At which biaxial strain in the (0001) plane does the mean nearest-neighbour distance of ZnSiN2 (R3m) come to 1.7853 Å, within 0.0010 Å? We settle this by calculations with PBE+D3(BJ) in Quantum ESPRESSO. Calculations are available only at the following settings: -1.5, -0.75, 0, +0.75 and +1.5 %.

The search opens with a run at 0 %, which gives 1.7803 Å.

The value so far is too low. Since stretching a crystal usually moves its atoms apart, the next setting to try is +1.5 %, which gives 1.7904 Å.

A linear estimate from the last two points puts the target near +0.74 %, so we run at +0.75 %, the closest setting, and obtain 1.7853 Å.

The result lies within the tolerance of the target value, so no further runs are needed.